### Finding the biaxial strain in the (001) plane that gives PbTiO3 (P4mm) a chosen mean nearest-neighbour distance

The mean nearest-neighbour distance of PbTiO3 (P4mm) is to be brought to 1.994 Å, within 0.001 Å, by varying the biaxial strain in the (001) plane. Each run is a PBE calculation in Quantum ESPRESSO. Runs are possible only at the following settings: -2, -1, 0, +1 and +2 %.

At 0 % the first run gives 1.990 Å. So far the value is too low, and stretching a crystal usually moves its atoms apart. Hence the next run uses +1 %. Result: 1.994 Å. That is within the tolerance. The search stops here, after two runs.